# Finding the biaxial strain in the (100) plane that gives SnSe (Pnma) a chosen band gap

This section searches for the biaxial strain in the (100) plane that brings the band gap of SnSe (Pnma) to 1.22 eV, to within 0.02 eV, using GLLB-SC calculations in GPAW 26.7.0. Before these calculations, the structures were relaxed with rev-vdW-DF2. Only the settings -1.2, 0, +1.2 and +2.4 % are available for runs.

Starting at 0 %, the calculation gives 1.15 eV. This lies below the target. To see which way the value moves, a second run is made at -1.2 %, which gives 0.99 eV. That step was in the wrong direction. The next run is at +2.4 %, on the opposite side, and yields 1.39 eV. Following a straight line through the last two runs, the target lies near +0.9 %. The next run uses +1.2 %, the nearest setting, and gives 1.27 eV. The target of 1.22 eV falls between the results for 0 % and +1.2 %, which are adjacent settings, and neither result is close enough. Of the two, +1.2 % comes nearest with 1.27 eV. Interpolating linearly, the target would be met at roughly +0.7 %.